For TaAl2Ni (I-4m2), the strain along [110] under uniaxial stress is to be found at which the Fermi velocity equals 3.354 ×10⁵ m/s to within 0.007 ×10⁵ m/s. The question is answered by calculations with rSCAN, using VASP. Relaxation of the crystal structures had been carried out with LDA in advance. No settings other than 0, +1, +2 and +3 % were considered in the calculations.

The first run, at 0 %, gives 3.389 ×10⁵ m/s. A value that was too high was obtained in the first run, which used one of the two extreme settings. The remaining candidates all lay on one side, and +1 % was taken next. The result was 3.350 ×10⁵ m/s. The target 3.354 ×10⁵ m/s is thereby reached within the tolerance, and no further runs were made. Interpolation between the runs places the exact value of 3.354 ×10⁵ m/s at about +0.90 %.